Among 8 crystals of space group P312, a crystal with a transverse speed of sound of 2.64 km/s, within 0.06 km/s, is sought. Candidates are calculated one after the other with r2SCAN in VASP. For all candidates, the mean atomic mass is known in advance. The values are given in the following table.

| candidate | mean atomic mass (u) |
|---|---|
| TaPbAsO6 | 62.12 |
| GaBiSO6 | 45.20 |
| Al10WMo | 45.80 |
| PbSbAsO6 | 55.54 |
| GaWBiO6 | 62.06 |
| TaAl10W | 52.88 |
| GaBiSeO6 | 50.41 |
| GaBiTeO6 | 55.81 |

The selection is guided by a trend seen in earlier results for crystals of space group P312: where the mean atomic mass is higher, the transverse speed of sound is mostly lower.

A first calculation was made for TaAl10W, giving 4.20 km/s.

That is too high, so the next candidate should have a higher mean atomic mass: TaPbAsO6, with a mean atomic mass of 62.12 u. It gives 2.56 km/s.

According to a straight line through the last two results, a mean atomic mass of about 61.67 u is needed. The nearest remaining candidate, GaWBiO6 (62.06 u), gave 2.85 km/s.

The search has been concluded without a match. On the basis of the results obtained so far and the rule used to guide the search, the wanted crystal is expected to have a mean atomic mass between 62.06 u and 62.12 u, but none of the untried candidates falls in that range. The closest result, 2.56 km/s, was obtained for TaPbAsO6.